ScTi3N4 (Cmmm): finding the share of N replaced by C for a given lattice parameter c

We seek the share of N replaced by C at which ScTi3N4 (Cmmm) has a lattice parameter c of 3.0467 Å (tolerance 0.0007 Å). The lattice parameter c is calculated with PET-OMat-S, using UPET 0.3.1. Only 0, 6.25, 12.5 and 25 % may be used as settings for the runs.

The first run, at 6.25 %, gives 3.0480 Å. This is too high, and one run does not show which way to go, so a second run is made at 25 %. It gives 3.0573 Å.

Wrong direction. The next run is on the other side, at 0 %, and gives 3.0443 Å. The target of 3.0467 Å falls between the results for 0 % and 6.25 %, which are adjacent settings, yet neither result is within the tolerance. We therefore report the closest, 6.25 %, at 3.0480 Å. Linear interpolation between the two places the target at roughly 4.1 %.